Here the goal is a mean nearest-neighbour distance of 2.494 Å for CoNi2Cu2 (R3m), within 0.001 Å, and the setting to vary is biaxial strain in the (0001) plane. All runs use EAM in LAMMPS. The available runs are at -0.5, 0, +0.5 and +1 %, and computing at any other setting was not possible.

Starting at 0 %, the result is 2.498 Å.

So far the result is too high, and stretching a crystal usually moves its atoms apart. That points to -0.5 %, and running it gave 2.494 Å.

With that, the target is met within tolerance and no further runs are needed.